## Maximum atomic spin moment of crystals that contain zinc: search for a target value

Among 13 crystals that contain zinc, one with a maximum atomic spin moment of 4.78 μB (tolerance 0.20 μB) is sought. Each candidate is calculated in turn at the PBE+U level in VASP 6.6.1.

Values of volume per atom for each candidate, from earlier calculations, are listed below.

```
candidate    structure  volume per atom (Å³)
ZnNi4O5           C2/m                  9.52
EuZn2GaGe       P4/nmm                 20.28
Mg6MnZnO8       P4/mmm                  9.94
Nb2ZnCo2O8        C2/c                 12.88
V3ZnAg4O8         C2/m                 12.91
Cs2Zn2CoO4        C2/c                 17.53
KMnZn3F9         P-6c2                 18.55
CsZnFeF6          Imma                 16.56
Zn2NiMoO6           R3                 10.92
KVZnF6            Imma                 16.24
Mn4ZnAlO8        F-43m                 11.15
Mn4ZnNi3O12        R-3                  9.67
Ca4EuZn5Ge5       P3m1                 22.90
```

Earlier results show that maximum atomic spin moments of crystals that contain zinc mostly rise with their volumes per atom. The choice of candidates follows this. The first candidate is CsZnFeF6. Its maximum atomic spin moment comes out as 4.42 μB. Too low. Moving to a larger volume per atom, the next run is Cs2Zn2CoO4 (volume per atom 17.53 Å³), with a result of 2.64 μB. The result for Cs2Zn2CoO4 does not follow the trend in volume per atom. The search is continued with this in mind. Since the value is below the target, Ca4EuZn5Ge5 is chosen next for its larger volume per atom of 22.90 Å³. It yields 6.74 μB. A linear estimate from the last two results gives a volume per atom of roughly 20.33 Å³. The closest remaining candidate is EuZn2GaGe (20.28 Å³), with a result of 6.72 μB. Since the value is above the target, KMnZn3F9 is chosen next for its smaller volume per atom of 18.55 Å³. It yields 4.68 μB. KMnZn3F9 meets the target with 4.68 μB, after five runs.